This memo records a search for the share of Si replaced by Pb at which Si3GeSnC3 (Pmm2) reaches a formation energy of 0.8473 eV/atom, give or take 0.0400 eV/atom. All runs use r2SCAN in VASP. I can run the calculation at 0, 33.3, 66.7 and 100 % and at no other setting.

Starting point: 0 %, with a result of 0.2094 eV/atom. I began at one end of the available settings. The value was too low, so the only settings left to try were on one side, and I continued with 66.7 %. It gave 0.8381 eV/atom. This value is acceptable, and I stopped the search.